At which biaxial strain in the (001) plane does the density of ZnSe (zinc blende) reach 5.157 g/cm³, within 0.004 g/cm³? SevenNet-0 calculations in SevenNet are used to find out. Runs are available only at -2.4, -1.6, -0.8 and 0 %.

At 0 %, the starting point, the result is 5.068 g/cm³. The current value is too low, and stretching a crystal usually lowers its density. This points to -0.8 % as the next setting. It gives 5.096 g/cm³.

The last two results, joined by a straight line, point to about -2.54 %. We run the nearest available setting, -2.4 %, and obtain 5.157 g/cm³. The result matches the target of 5.157 g/cm³ within the tolerance, so the search stops after three runs.